Among 13 crystals of space group P3m1, one with a density of states near the Fermi level of 0.23 states/eV per atom (tolerance 0.02 states/eV per atom) is sought. Each candidate is calculated in turn with optB88-vdW in CP2K. All structures had been relaxed with PBEsol first.

Known mean atomic mass of each candidate:

| candidate | mean atomic mass (u) |
|---|---|
| Si2Ge3Sn | 65 |
| GaBSb2 | 81 |
| AuPb2SbTe5 | 152 |
| TaNbN2 | 75 |
| Ta2VMoC2 | 89 |
| Ta2VWC2 | 103 |
| Ta2NbVC2 | 88 |
| NbSi4C5 | 27 |
| AuGe2SbTe5 | 122 |
| AuSn2SbTe5 | 133 |
| TiTa2VC2 | 81 |
| HfTeO | 107 |
| SiGe2Pb | 95 |

For crystals of space group P3m1, earlier results link a higher mean atomic mass mostly to a higher density of states near the Fermi level. The next candidate is picked accordingly.

1. Ta2VMoC2 comes first and yields 0.42 states/eV per atom.
2. Above the target, so a lower mean atomic mass is needed: TaNbN2, at 75 u, gives 0.25 states/eV per atom.

This is the crystal sought. The search took two runs.